We look for the biaxial strain in the (0001) plane at which the band gap of SiO2 (P3_221) reaches 5.636 eV, within 0.009 eV, and answer this with PBE calculations in the unnamed code. At present the workflow accepts just the settings 0, +1, +2 and +3 %.

At 0 %, the first calculation yields 5.680 eV.

At the outermost setting the first run gives a value that is too high. The remaining candidates all lie on one side, and the next run, with +2 %, gives 5.564 eV.

By a linear estimate, the target lies at about +0.8 %. The run at +1 %, the nearest available setting, gives 5.630 eV.

The result matches 5.636 eV within the tolerance, and the search stops after three runs.